## The pressure at which KNi2Se2 (I4/mmm) reaches a target mean nearest-neighbour distance

The question is which pressure gives KNi2Se2 (I4/mmm) a mean nearest-neighbour distance of 2.5473 Å, within 0.0030 Å. It is answered by calculations with PBE, carried out in CP2K. Calculations are available only at the following settings: 0, 1.5, 3 and 4.5 GPa.

The first setting tried is 0 GPa, and the value there is 2.5999 Å. It is known that pressure usually brings the atoms closer together. With the current value too high, the next run therefore uses 3 GPa and returns 2.5623 Å. A linear estimate based on the last two runs gives about 4.2 GPa. Taking the nearest available setting, 4.5 GPa, the result is 2.5474 Å. With 2.5474 Å at 4.5 GPa, the target is reached.